### Density of YSc3In4N8 (P3m1) as a function of biaxial strain in the (11-20) plane

Search over biaxial strain in the (11-20) plane for YSc3In4N8 (P3m1). Goal: density = 5.286 g/cm³ within 0.007 g/cm³. Runs: SevenNet-0, SevenNet 0.13.0. Runs are available only at -3, -2, -1 and 0 %.

The first calculation, at 0 %, gives 5.240 g/cm³. Value so far is too low. Since stretching a crystal usually lowers its density, the next setting is −2 %, which gives 5.330 g/cm³.

From a linear fit to the last two runs, target near −1.0 %. Closest setting −1 % gives 5.286 g/cm³. This is within the tolerance around the target of 5.286 g/cm³, so the search ends here after three runs.